## Candidates among crystals that contain germanium for a chosen volume per atom

The aim is to find which of 14 crystals that contain germanium has a volume per atom of 26.7 Å³, to within 0.7 Å³. The volume per atom is calculated for one candidate at a time with r2SCAN+rVV10 in VASP. The table below gives the known mean atomic mass of every candidate.

```
candidate     structure  mean atomic mass (u)
InGe2SbTe5         P3m1                 113.3
GeC                P3m1                  42.3
GeSn3O4              Cm                  61.6
Ti3GeC2        P6_3/mmc                  40.0
MgZrGe2O5          P3m1                  37.9
GeC3              P-6m2                  27.2
Sc2Ge2Se5         P-3m1                  70.0
ScGeSbTe4           R3m                 107.1
Ge3Te2Se           P3m1                  92.0
GeBr4             P-43m                  78.4
MgGe3Sn2O6         Pmm2                  48.0
Si4Ge5Pb2C         P3m1                  75.2
GeBiSb3Se7         P3m1                 100.0
Ge3Bi2Te4Se2        R3m                 118.6
```

The choice is guided by earlier results for crystals that contain germanium: in these, the volume per atom is mostly larger where the mean atomic mass is higher. Si4Ge5Pb2C is tried first and gives 21.6 Å³. This is too low, so a crystal with a higher mean atomic mass is tried next: GeBiSb3Se7, whose mean atomic mass is 100.0 u. It gives 26.7 Å³. This crystal is therefore the one that was looked for, and no further candidates need checking.